The question addressed here is which share of In replaced by Al brings the transverse speed of sound of In5Sb2P3 (Cm) to 3.3 km/s, to within 0.1 km/s, and it is answered by a series of PET-MAD-S 1.6 calculations with UPET. Runs are available at 40, 60, 80 and 100 % and at no other setting.

The first run, at 60 %, gives 2.7 km/s. Because the value is too low and the direction of the change is not yet known, a second calculation is carried out at 40 %, giving 2.6 km/s. The last step went the wrong way, so the next run is made on the other side, at 80 %, and gives 3.0 km/s. Moving on in the same direction, as the last step did not go far enough, we calculate at 100 % and obtain 3.4 km/s. The result therefore agrees with the target of 3.3 km/s within the tolerance, and no further runs are needed. From interpolation between the runs, a value of exactly 3.3 km/s corresponds to a setting of about 95.0 %.